A target distance to the site's neighbours of 1.9039 Å, with a tolerance of 0.0070 Å, is set for ZrTiPb2O6 (P4mm). The required share of O replaced by N is located by calculations with PBEsol in VASP 6.6.1. No settings other than 0, 4.17, 8.33 and 16.67 % can be used for runs.

The initial calculation is performed at 8.33 % and yields 1.8790 Å.

A second run at 4.17 % is needed, because the first value is too low and one run gives no direction. It yields 1.8769 Å.

Since the last step was in the wrong direction, 16.67 % is tried instead. It yields 1.9069 Å.

The target of 1.9039 Å is thereby met within the tolerance. No further runs are needed.

A complete list of the runs, in the order in which they were carried out, is given below.

| share replaced (%) | mean distance to neighbours (Å) |
|---|---|
| 8.33 | 1.8790 |
| 4.17 | 1.8769 |
| 16.67 | 1.9069 |